Which of the 11 crystals that contain magnesium has an effective electron mass within 0.010 mₑ of 0.112 mₑ? I calculated the candidates in turn with r2SCAN, using the unnamed code.

Earlier calculations provide the band gap for every candidate, as shown in the following table.

```
candidate            band gap (eV)
Ba2MgTeO6 (Fm-3m)              2.9
Mg2Cd2HgTe5 (C2)               1.5
Mg2HfSnO6 (R3)                 4.7
Mg3Cd3SeS5 (P3m1)              1.7
Mg2Zn3SeS4 (I-4m2)             3.0
Mg3P2 (Ia-3)                   2.0
MgCdHgSe3 (P3m1)               0.7
Mg4Se3S5 (P1)                  0.8
Mg2Zn2SiSnO8 (Imm2)            2.6
MgWN2 (P6_3/mmc)               1.2
SrMgO2 (Pnma)                  4.4
```

For crystals that contain magnesium, previous results indicate that the band gap and the effective electron mass tend to rise together: where the band gap is larger, the effective electron mass is mostly larger as well. This informs the order of candidates. The first candidate is Mg3P2, with a calculated effective electron mass of 0.326 mₑ. That is too high, so the next candidate should have a smaller band gap: Mg4Se3S5, at 0.8 eV. It gave 0.265 mₑ. Since the result is above the target, I chose a crystal with a smaller band gap, namely MgCdHgSe3 (0.7 eV), which gave 0.078 mₑ. After three runs, the search has not found a suitable crystal. The results and the guiding rule place the wanted band gap between 0.7 eV and 0.8 eV, yet no candidate left to try lies in that interval. The nearest value came from MgCdHgSe3, with 0.078 mₑ.